# Adjustment of thickness of a film with (110) faces to reach the required minimum direct gap of PbS (rock salt)

Objective: find the thickness of a film with (110) faces at which the minimum direct gap of PbS (rock salt) reaches 0.83 eV, within 0.06 eV. Method: PBEsol calculations in VASP. Calculations can be carried out for 4.2, 8.3, 12.5 and 16.7 Å only, and at no other setting.

The first run, at 4.2 Å, gives 1.93 eV.

Result of the first run, made at an extreme setting: too high. This leaves settings on one side only. 8.3 Å is run next and gives 1.32 eV.

Correct direction, insufficient step. Next: 12.5 Å. Result: 0.97 eV.

The result moved toward the target but did not reach it, so the search continues to 16.7 Å, which gives 0.80 eV.

The result meets the target of 0.83 eV within tolerance. The search ends after four runs.